Selection among crystals of space group P-4m2 of a crystal with a prescribed longitudinal speed of sound

The following question is considered: which of 11 crystals of space group P-4m2 has a longitudinal speed of sound of 6.25 km/s, within 0.10 km/s? The longitudinal speed of sound is obtained with PET-OMat-S in UPET 0.3.1, one candidate after another. The table below lists the volume per atom of the candidates, as obtained in earlier calculations.

```json
[
  {"candidate": "BiVO4", "volume per atom (Å³)": 11.35},
  {"candidate": "GePb2C", "volume per atom (Å³)": 26.05},
  {"candidate": "Co4Ni3W", "volume per atom (Å³)": 11.36},
  {"candidate": "FeCoNi3Pt3", "volume per atom (Å³)": 12.91},
  {"candidate": "HgCdSe2", "volume per atom (Å³)": 30.37},
  {"candidate": "CaCdO2", "volume per atom (Å³)": 17.49},
  {"candidate": "Y2AlInN4", "volume per atom (Å³)": 15.23},
  {"candidate": "TiSi3C4", "volume per atom (Å³)": 11.19},
  {"candidate": "LiAgPbN2", "volume per atom (Å³)": 15.66},
  {"candidate": "Li2MnCoAs2", "volume per atom (Å³)": 14.78},
  {"candidate": "In6Sb5P", "volume per atom (Å³)": 34.71}
]
```

In earlier results for crystals of space group P-4m2, the longitudinal speed of sound mostly falls as the volume per atom rises, a larger volume per atom going with a lower longitudinal speed of sound. This trend guides the selection.

The first candidate is Y2AlInN4, for which a longitudinal speed of sound of 5.93 km/s is obtained. This result is too low, so a crystal with a smaller volume per atom is taken next: FeCoNi3Pt3, with a volume per atom of 12.91 Å³. It gives 4.55 km/s. For FeCoNi3Pt3, the result departs from the target instead of approaching it. The volume per atom therefore cannot be the sole guide, and the search goes on. Since the value falls short of the target, a candidate with a smaller volume per atom is chosen, namely TiSi3C4 (11.19 Å³). The calculation yields 9.51 km/s. A linear estimate from the last two results puts the target at a volume per atom of about 12.32 Å³. The closest remaining candidate is Co4Ni3W (11.36 Å³), for which 5.60 km/s is obtained. To raise the result, a crystal with a smaller volume per atom is required, and BiVO4, with 11.35 Å³, is selected. It gives 6.23 km/s. This crystal meets the target of 6.25 km/s within the tolerance and is thus the one that was sought. The search required five runs.